This section asks which pressure gives TaP (I4_1md) a Young's modulus of 320.39 GPa, within 1.00 GPa. Each run is a PBEsol calculation in VASP. The calculations are limited to a fixed set of settings, namely 0, 2, 4 and 8 GPa.

A first calculation at 2 GPa yields 314.56 GPa. Since the result is too low and the direction is not yet known, a second run at 4 GPa is needed. It yields 320.43 GPa. That is within the tolerance, so the search stops here. Interpolated between the runs, the exact target of 320.39 GPa falls at approximately 3.99 GPa.